### Finding a target shear modulus among crystals that contain nickel

We search 12 crystals that contain nickel for a shear modulus of 21 GPa within 2 GPa, running SevenNet-l3i5 in SevenNet on one candidate after another. We already know the volume per atom of each candidate from earlier calculations, listed here.

\begin{tabular}{lrr}
\hline
candidate & structure & volume per atom (Å³) \\
\hline
Co2NiPt & Amm2 & 12.2 \\
MnFe2Ni9 & P4/mmm & 11.1 \\
Ni4CuAuSn2 & Amm2 & 14.2 \\
Fe6Co2NiPt3 & Amm2 & 12.7 \\
NiRu3Si3Ge & Pm & 13.7 \\
ZnNiAgPd & Cm & 14.7 \\
NbCo2NiSi2 & Pmn2\_1 & 12.3 \\
CoNiSiGe & Pmm2 & 12.3 \\
ScVNi2 & P4/mmm & 14.1 \\
Al2Co3Ni3 & P-6m2 & 11.4 \\
MnNiTe2 & R-3m & 19.8 \\
NiCuSn8 & C222 & 24.0 \\
\hline
\end{tabular}

Earlier results show a trend within crystals that contain nickel. A larger volume per atom mostly comes with a lower shear modulus, which points to the next candidate.

The first calculation, for NiRu3Si3Ge, returns a shear modulus of 66 GPa.

That is too high, so the next candidate has a larger volume per atom: NiCuSn8, at 24.0 Å³. It gives 8 GPa.

Below target. Next comes MnNiTe2, with a smaller volume per atom (19.8 Å³), and the result is 29 GPa.

After three runs, the search stops with no hit. The rule that guides it points to a volume per atom from 19.8 Å³ to 24.0 Å³, and the remaining candidates all lie outside that window. MnNiTe2 comes closest, with 29 GPa.